Task: find the biaxial strain in the (0001) plane at which the maximum zone-centre phonon frequency without LO shift of V2C (CdI2 type) reaches 672 cm⁻¹, within 2 cm⁻¹. Calculations use r2SCAN in the unnamed plane-wave code. We can run at 0, +0.75, +1.5 and +2.25 % and at no other setting.

Run 1 at 0 % gives 684 cm⁻¹. Too high on the first run, which used an end setting. The remaining settings all lie on one side. Next: +1.5 %. Result: 663 cm⁻¹. A linear estimate puts the target near +0.86 %. The run at +0.75 %, the nearest available, gives 673 cm⁻¹. The result is close enough to 672 cm⁻¹. The search ends here, after three runs.